**Finding a crystal with a chosen effective hole mass among crystals that contain boron**

The task is to find, among 12 crystals that contain boron, a crystal whose effective hole mass is 0.35 mₑ within 0.05 mₑ. The calculations use r2SCAN+rVV10 in the unnamed code. They are done one candidate at a time. Previous calculations already give one property for each candidate. That property is the minimum direct gap. The table shows it.

```
candidate         minimum direct gap (eV)
GaB2SbAs2 (P3m1)                     0.54
AlB2N3 (R32)                         2.68
AlBN2 (Pmm2)                         3.30
YAlBN3 (P3m1)                        2.34
Sc4BN5 (C2/m)                        1.32
AlInBN3 (P3m1)                       1.41
Al3B4N7 (Cm)                         3.91
Sc6BN7 (C2/m)                        1.11
Al3B5P2N6 (P3m1)                     0.36
AlGa2BN4 (Cm)                        3.34
AlB3N4 (C2/m)                        3.05
BP (zinc blende)                     3.60
```

Earlier results on crystals that contain boron help here. Where the minimum direct gap is larger, the effective hole mass is mostly larger. The next candidate is chosen on this basis.

Starting with AlB3N4, we obtain 1.31 mₑ. The last result is too high. So the next candidate has a smaller minimum direct gap: GaB2SbAs2, at 0.54 eV. It gives 0.18 mₑ. The linear estimate from the last two results is a minimum direct gap of about 0.92 eV. Among the remaining candidates, Sc6BN7 is nearest, with 1.11 eV. The result is 0.37 mₑ. The target was 0.35 mₑ. This crystal meets it, so the search stops here.